### Tuning the distance to the site's neighbours of SnO2 (rutile) by share of O replaced by Se

This section determines, by PBEsol calculations in the unnamed plane-wave code, the share of O replaced by Se for which the distance to the site's neighbours of SnO2 (rutile) is 2.4586 Å, within 0.0070 Å. Results may be obtained at 0, 3.12, 6.25 and 12.5 %, but not at intermediate or other settings.

The initial run is made at 6.25 % and gives 2.4729 Å.

This value is too high, and a single run does not show which way to go. A second run is therefore made at 3.12 %, giving 2.4544 Å. This satisfies the tolerance. In total the search comprised two runs.